The task is to find the thickness of a film with (10-10) faces at which the minimum direct gap of AlInCu2O4 (P-3m1) reaches 1.52 eV, within 0.02 eV. Calculations with r2SCAN+D3(BJ)-ATM in the unnamed plane-wave code answer it. The geometries were not relaxed in these runs. They had been relaxed with r2SCAN before. The search is limited to 5.3, 8, 10.6 and 13.3 Å. Runs cannot be made at any other setting.

The opening run uses 10.6 Å. It yields 1.13 eV. The value is too low. With only one run, the right direction is unclear. The second run, at 13.3 Å, gives 1.06 eV. The last step went the wrong way. The next run is at 8 Å, on the other side. It gives 1.26 eV. The value moved toward the target but stopped short. So the next run goes further, to 5.3 Å. The result is 1.53 eV. That is close enough to 1.52 eV. No further runs are needed.